Which of these 8 crystals that contain niobium has a Sommerfeld coefficient of 1.52 mJ/(K²·mol of atoms), within 0.04 mJ/(K²·mol of atoms)? Each candidate is calculated in turn, with PBEsol+DMFT in w2dynamics. The crystal structures were relaxed beforehand with a different method, r2SCAN. DMFT describes the paramagnet at 600 K.

We start from known values. Earlier calculations give the following maximum instantaneous d-shell moment for the candidates:

```
candidate          max. instantaneous moment of a d shell (μB)
MgNbPt2 (P4/mmm)                                          1.73
NbAs2 (C2/m)                                              1.71
NbSi2 (I4/mmm)                                            1.72
NbSi3C4 (P3m1)                                            1.63
TiNb2Si6 (C222)                                           1.71
BaNbO3 (P6_3/mmc)                                         1.46
NbVNi4 (Pmmn)                                             1.92
NbCu6Mo (P4/mmm)                                          1.87
```

For crystals that contain niobium, a larger maximum instantaneous d-shell moment mostly goes with a larger Sommerfeld coefficient. We use this to pick the next candidate.

TiNb2Si6 is calculated first. It gives 0.65 mJ/(K²·mol of atoms).

The value falls short. The choice moves to a larger maximum instantaneous d-shell moment: NbCu6Mo, at 1.87 μB. It gives 1.23 mJ/(K²·mol of atoms).

The last result is too low. So a crystal with a larger maximum instantaneous d-shell moment is next: NbVNi4, with 1.92 μB. It gives 2.66 mJ/(K²·mol of atoms).

After three runs, no crystal was found. The wanted crystal should have a maximum instantaneous d-shell moment from 1.87 μB to 1.92 μB. This follows from the results and from the rule that guided the search. None of the remaining candidates falls in that window. The nearest value came from NbCu6Mo: 1.23 mJ/(K²·mol of atoms).